## Si2GeSn (Cm): volume per atom as controlled by strain along [100] under uniaxial stress

Using PBEsol in VASP, the strain along [100] under uniaxial stress was adjusted from run to run to bring the volume per atom of Si2GeSn (Cm) to 23.64 Å³, within 0.01 Å³. The available settings are limited to -1, -0.5, 0, +0.5 and +1 %.

Run 1 is at 0 % and gives 23.69 Å³.
The value so far is too high. Since stretching a crystal usually gives it more volume, the next run used -1 %, which gave 23.59 Å³.
From a linear estimate the target should lie at roughly -0.50 %. The run is made at -0.5 %, the closest available setting, and returns 23.64 Å³.
The value is accepted, being within the tolerance, and the search ends.